Finding the biaxial strain in the (001) plane that gives CaHBr (P4/nmm) a desired volume per atom

We next determine the biaxial strain in the (001) plane that gives CaHBr (P4/nmm) a volume per atom of 19.26 Å³, within 0.01 Å³, through a series of SevenNet-l3i5+D3(BJ) calculations in SevenNet. Runs are available at -1, 0, +1 and +2 % and at no other settings.

A first run at −1 % returns 19.06 Å³. The value so far is too low. Since stretching a crystal usually gives it more volume, the next run moved to +1 %, which gave 19.26 Å³. The run at +1 % gives 19.26 Å³, which meets the target, so we stop here after two runs.